# Finding the pressure that gives Sr2ZnPdSi6 (Cm) the wanted volume per atom

Goal: find the pressure that brings the volume per atom of Sr2ZnPdSi6 (Cm) to 17.1 Å³, give or take 0.2 Å³. Method: PBE, code: ABINIT. The setup allows runs at 0, 5, 10, 15 and 20 GPa and at nothing in between.

A first calculation at 0 GPa yields 19.1 Å³. The current result is too high. It helps to recall that pressure lowers the volume per atom. Following that, we moved to 10 GPa, with a result of 17.2 Å³. That meets the target of 17.1 Å³ within the tolerance, so no further runs are needed.